At what strain along [001] under uniaxial stress does ZrH2 (I4/mmm) attain an electron mean free path at 300 K of 18.6 nm, to within 0.3 nm? Calculations with PBEsol in the unnamed plane-wave code are used to answer this. Within this study, a crystal can be evaluated at -3.6, -2.4, -1.2 and 0 % only.

At 0 %, the initial calculation yields 16.5 nm.

The first run used the extreme setting, and the value it gave is too low. Only settings on one side of the range remain, so -1.2 % is tried next. It gives 18.4 nm.

With this result inside the tolerance, the search is complete after two runs.